Of 10 crystals that contain hafnium, one is sought whose basal-plane thermal expansion coefficient at 300 K is 12.3 ×10⁻⁶/K, within 0.1 ×10⁻⁶/K. Runs use PBEsol in VASP 6.6.1, one candidate after another.

The shear modulus of every candidate is already known from earlier calculations. The values are these.

```
candidate  structure  shear modulus (GPa)
Hf2Cd         I4/mmm                 46.5
HfTiCN        P4/mmm                199.6
ZrHf3N4       P4/mmm                170.6
Hf2TaC3        P-3m1                214.1
HfTaCN        P4/mmm                201.6
ZrHfB2        P4/mmm                 87.0
Hf2TaC2N       P-3m1                204.5
HfTa3C4       P4/mmm                219.3
Hf2TiC3        P-3m1                186.3
HfBeSi      P6_3/mmc                125.8
```

For crystals that contain hafnium, earlier results link a higher shear modulus with a smaller basal-plane thermal expansion coefficient at 300 K in most cases. That trend steers the choice of candidate.

1. ZrHfB2 is calculated first and gives 5.8 ×10⁻⁶/K.
2. That is too low, so next comes a crystal with a lower shear modulus: Hf2Cd, at 46.5 GPa. It gives 12.3 ×10⁻⁶/K.

Target met: Hf2Cd gives 12.3 ×10⁻⁶/K. The search took two runs.